The question addressed is which of 13 crystals that contain copper has an effective electron mass of 0.36 mₑ, within 0.03 mₑ. The effective electron mass is calculated one candidate at a time with PBEsol in the unnamed plane-wave code. The band gap of each candidate, as known from earlier calculations, is listed in the following table.

| candidate | structure | band gap (eV) |
|---|---|---|
| Ga2CuAgTe2S2 | C2 | 0.3 |
| CuAg2SeC3S2N3 | Cm | 1.9 |
| Cu2PbO2 | I4_1/amd | 0.7 |
| ScCuSe2 | I-42d | 1.1 |
| Ga3CuP2S2 | P-4m2 | 0.7 |
| CuAg2Se2C3SN3 | Cm | 1.8 |
| Sc2CuAgS4 | I-4 | 1.3 |
| Ga2Cu2Se3S | C2 | 0.3 |
| YCuSO | P4/nmm | 1.6 |
| Mg2InCuS4 | I-42m | 1.1 |
| AlGaCu2O4 | P2/c | 1.4 |
| LaCuO2 | P6_3/mmc | 2.4 |
| AlGaCu2O4 | P2/m | 1.4 |

The selection is guided by a trend seen in earlier results for crystals that contain copper: where the band gap is larger, the effective electron mass is mostly larger as well.

A first calculation was made for LaCuO2, giving 0.86 mₑ. Since the result was too high, AlGaCu2O4 (P2/c) was chosen next for its smaller band gap of 1.4 eV. A value of 0.57 mₑ was obtained. That is too high, so the next candidate should have a smaller band gap: ScCuSe2, with a band gap of 1.1 eV. It gives 1.07 mₑ. With ScCuSe2, the result moved in the wrong direction, contrary to the rule of thumb. The band gap alone is evidently not decisive, and the search was carried on. Since the result was too high, Ga2CuAgTe2S2 was chosen next for its smaller band gap of 0.3 eV. A value of 0.06 mₑ was obtained. Since the result was too low, Cu2PbO2 was chosen next for its larger band gap of 0.7 eV. A value of 0.35 mₑ was obtained. The result matches the target, 0.36 mₑ, and this crystal is accepted. The search is completed after five runs.